The goal is an in-plane stress of 2.7 GPa for CoNiPt2 (Cmmm), within 0.6 GPa. We vary the biaxial strain in the (010) plane and calculate with MACE-MPA-0 in MACE 0.3.16. Calculations are available only at -2, -1, +1 and +2 %.

Run one uses -2 % and gives -6.6 GPa. The value so far is too low. Since more stretching needs more tensile stress, the next run uses +1 %. It gives 2.5 GPa. The result lies within the tolerance. The search ends after two runs.